For AlIn2Sb2As (Imm2), we seek the biaxial strain in the (100) plane at which the volume per atom comes to 29.239 Å³ within 0.060 Å³, using PET-OMAD-S+D3(BJ) calculations in UPET. Calculations are available only at 0, +1.2, +2.4 and +3.6 %, so the answer must be chosen from these settings.

The search begins at +2.4 % with a value of 30.103 Å³. The value so far is too high. Since stretching a crystal usually gives it more volume, the next run uses 0 %, which gives 29.269 Å³. With this result inside the tolerance, the search stops.